# Lattice parameter c of ZrHfSnSe6 (P3m1) as a function of pressure

Calculations with VASP 6.6.1 at the PBEsol level are used to find the pressure at which ZrHfSnSe6 (P3m1) has a lattice parameter c of 11.20 Å ± 0.02 Å. Runs exist for 0, 0.5, 1 and 1.5 GPa only. Other settings are not covered.

Starting value: 11.07 Å at 1.5 GPa. 1 GPa is chosen next. The value so far is too low, and pressure usually shortens the lattice parameters. The run with 1 GPa gives 11.21 Å. That lies within the tolerance, so no further runs are made. Interpolating between the calculated points gives about 1.036 GPa for exactly 11.20 Å.